## Screening films with (10-10) faces that contain tungsten for a target work function

Among 8 films with (10-10) faces that contain tungsten, one with a work function of 4.22 eV (tolerance 0.03 eV) is sought. The work function is calculated candidate by candidate using r2SCAN in the unnamed code.

The mean nearest-neighbour distance of each candidate, known from earlier calculations, is listed below.

```
candidate	crystal structure	film	mean nearest-neighbour distance (Å)
Al5W(10-10)	P6_322	8.5 Å	2.65
WN(10-10)	wurtzite	5.0 Å	1.90
Ir3W(10-10)	P6_3/mmc	4.8 Å	2.63
WMoN2(10-10)	P-3m1	7.3 Å	2.09
WC(10-10)	wurtzite	10.8 Å	1.99
W2Mo(10-10)	CdI2 type	15.4 Å	2.65
WB3(10-10)	R-3m	7.5 Å	1.82
CoRe2W(10-10)	–	9 Å, W at the surface	2.59
```

The choice is guided by earlier results for films with (10-10) faces that contain tungsten: in these, the work function is mostly smaller where the mean nearest-neighbour distance is larger. Starting with WN(10-10), the result is 4.86 eV. The value is above the target. The next candidate has a larger mean nearest-neighbour distance: Ir3W(10-10), at 2.63 Å, which gives 5.01 eV. The result for Ir3W(10-10) moved away from the target, against the rule of thumb, so the mean nearest-neighbour distance is not all that counts. As the result is too high, the search moves to a larger mean nearest-neighbour distance, choosing Al5W(10-10) (2.65 Å). This gives 4.22 eV. This is the crystal being sought, so the search ends here.